Matching a chosen maximum zone-centre phonon frequency without LO shift among crystals of three elements: a worked exercise

Problem: which of 12 crystals of three elements has a maximum zone-centre phonon frequency without LO shift of 651 cm⁻¹, within 20 cm⁻¹? We calculate the maximum zone-centre phonon frequency without LO shift one candidate at a time, with PBEsol in the unnamed code.

Before starting, we collect the mean nearest-neighbour distance of each candidate. These results come from earlier calculations and appear in the table below.

| candidate | mean nearest-neighbour distance (Å) |
|---|---|
| MgFeF4 (Cmmm) | 1.996 |
| CoAuSn8 (C222) | 2.686 |
| AlWMo2 (P4_2/mmc) | 2.535 |
| ZnAl3C3 (R3m) | 1.990 |
| Ba4PbO5 (I4/m) | 2.684 |
| Al4GaP5 (I-4) | 2.365 |
| Y6Al2O (Fm-3m) | 2.559 |
| AlGa7P8 (P-4m2) | 2.357 |
| Ta3W2N5 (P-6m2) | 2.198 |
| ZrHf3N4 (P4/mmm) | 2.247 |
| ZnGeN2 (R3m) | 1.873 |
| Cs2TeCl6 (Fm-3m) | 2.800 |

We can use a trend found in earlier results for crystals of three elements. In these crystals, the maximum zone-centre phonon frequency without LO shift is mostly lower where the mean nearest-neighbour distance is larger. That guides our choice. The search begins with Ba4PbO5, which gives 297 cm⁻¹. That value is too low. A smaller mean nearest-neighbour distance should help, so we try MgFeF4 (1.996 Å). The result is 502 cm⁻¹. We are below the target. We therefore move to a smaller mean nearest-neighbour distance. The candidate ZnGeN2 has 1.873 Å and gives 769 cm⁻¹. We draw a straight line through the last two results. It reaches the target near a mean nearest-neighbour distance of 1.927 Å. The closest candidate left is ZnAl3C3 (1.990 Å), which gives 705 cm⁻¹. Step one is to fix the range. By the search rule and the results so far, the mean nearest-neighbour distance of the wanted crystal lies between 1.990 Å and 1.996 Å. Step two is to compare the untried candidates with this range. No candidate falls within it. The closest result stays with ZnAl3C3, at 705 cm⁻¹.